Which share of In replaced by Al gives GaIn3P4 (Pm) a bulk modulus of 75.8 GPa, within 0.8 GPa? This is determined with PBEsol in the unnamed code. Calculations can be run at 0, 33.3, 66.7 and 100 % only.

The first run, at 0 %, gives 70.0 GPa.
Because the first run, at the end of the range, already came out too low, the search moves to the remaining side and continues with 66.7 %: 80.4 GPa.
Taking the last two runs as a straight line, the target falls at about 37 %. The closest setting available, 33.3 %, yields 75.6 GPa.
The result is within the tolerance, and the search stops.